# Which biaxial strain in the (001) plane yields the wanted volume per atom in PtS (P4_2/mmc)

At what biaxial strain in the (001) plane does the volume per atom of PtS (P4_2/mmc) reach 18.83 Å³, within 0.03 Å³? Calculations with r2SCAN in GPAW answer this. Calculations can be done for -1.5, -0.75, 0, +0.75 and +1.5 % and for no other setting.

The first setting tried is 0 %. It yields 18.65 Å³.

So far the result is too low. We know that stretching a crystal usually gives it more volume. That points to +1.5 %, which gives 18.99 Å³.

By a linear estimate, the target lies at about +0.79 %. The closest available setting is +0.75 %, and it gives 18.82 Å³.

The target is 18.83 Å³, and this result lies within the tolerance. We stop here.